**Strain along [110] under uniaxial stress needed for a chosen band gap in SrC2 (I4/mmm)**

I want the strain along [110] under uniaxial stress at which the band gap of SrC2 (I4/mmm) reaches 1.90 eV, within 0.01 eV. I calculate it with r2SCAN in the unnamed plane-wave code. Runs are possible at -3, -1.5, 0, +1.5 and +3 % only.

I start at +1.5 %. It gives 2.05 eV. The result is too high. With only one point I do not know which way to move, so I run -1.5 %: 1.96 eV. The last two points, joined by a straight line, put the target near -3.5 %. Closest available: -3 %. It gives 1.90 eV. This is close enough to 1.90 eV. The search ends after three runs.